The aim was to find the biaxial strain in the (11-20) plane at which the mean nearest-neighbour distance of TiSiC2 (P3m1) reached 1.9114 Å, within 0.0006 Å. Calculations with MACE-MPA-0+D3(BJ) in MACE 0.3.16 were used to answer this. Runs were possible only at the following settings: -1.5, -1, -0.5 and 0 %.

The first run, at 0 %, gave 1.9246 Å. At this point the result was too high. It is known that stretching a crystal usually moves its atoms apart. The search therefore moved to −0.5 %, which gave 1.9203 Å.

From the last two runs, a linear estimate placed the target near −1.53 %. The nearest available setting, −1.5 %, gave 1.9118 Å. This was within the tolerance of the target, and the search ended after three runs.